The task is to identify, among 9 crystals of space group I-42d that contain arsenic, one with a band gap of 0.298 eV within 0.070 eV. Calculations with HSE06 in VASP are carried out for one candidate at a time. Structural relaxation had been carried out in advance with PBEsol, and the resulting geometries were used as given.

The table below gives the known mean atomic mass for every candidate.

```
candidate,mean atomic mass (u)
CdGeAs2,84
Ga2AsP,61
In2AsP,84
Al2AsP,40
ZnGeAs2,72
ZnSnAs2,83
MgGeAs2,62
CdSnAs2,95
CdSiAs2,73
```

For crystals of space group I-42d that contain arsenic, a higher mean atomic mass has mostly been accompanied by a smaller band gap in earlier results. This relation is used to direct the search. The first candidate is In2AsP, whose band gap comes out as 0.934 eV. Since the value exceeds the target, the next candidate was chosen with a higher mean atomic mass. This is CdSnAs2, at 95 u, and the result was 0.308 eV. The calculation for CdSnAs2 gave 0.308 eV, which meets the target. This completes the search after two runs.